**Searching crystals that contain iodine for a wanted band gap**

We look for a crystal with a band gap of 0.821 eV, within 0.100 eV. There are 12 crystals that contain iodine to choose from. Each candidate is calculated on its own, with WC in FLEUR. The structures used here come from an earlier relaxation with PBEsol, which is another method. The mean atomic mass of each candidate is already known. It is listed below.

```
candidate,structure,mean atomic mass (u)
MgScTe2I,I-4m2,90.27
MgScS2I,I-4m2,52.06
Cs2SnI3Br3,Fmm2,111.66
La3In4I,I4/mcm,125.36
SrAg4Se2I2,P4/mmm,103.43
BaIF,P4/nmm,94.41
MgScSe2I,I-4m2,70.82
K4IBr2Cl,I4/mmm,59.82
K4I2BrCl,I4/mmm,65.69
Cu4ICl3,P-43m,60.93
LiI,wurtzite,66.92
CuI,zinc blende,95.22
```

This rule holds for crystals that contain iodine in earlier results: if the mean atomic mass is higher, the band gap is mostly smaller. It guides the search.

The search begins with La3In4I, which gives 0.000 eV.

This is too low. So we pick a crystal with a lower mean atomic mass: Cs2SnI3Br3, with 111.66 u. It gives 0.269 eV.

A straight line through the last two results puts the target at a mean atomic mass of about 83.55 u. Of the crystals left, MgScTe2I comes nearest, with 90.27 u. It gives 0.840 eV.

So this crystal is the one we wanted. We stop.